Control of the pressure to set the c-axis Drude plasma energy of NbB2 (P6/mmm)

For NbB2 (P6/mmm), the pressure required for a c-axis Drude plasma energy of 8.92 eV within 0.01 eV is located by successive PBEsol runs in the unnamed code. Calculations are available only at the following settings: 0, 2, 4 and 6 GPa.

The search starts at 0 GPa, giving 8.78 eV. An extreme setting was tried first. Its result was too low, which leaves only the settings on one side of it. Of these, 2 GPa is run next and gives 8.86 eV.

From a straight line through the last two runs, the target lies at about 3.5 GPa. The run at 4 GPa, the closest available setting, gives 8.92 eV. As this is within tolerance of the target value, no further runs are needed.

The runs, in chronological order, are summarized in the following table.

| pressure (GPa) | c-axis Drude plasma energy (eV) |
|---|---|
| 0 | 8.78 |
| 2 | 8.86 |
| 4 | 8.92 |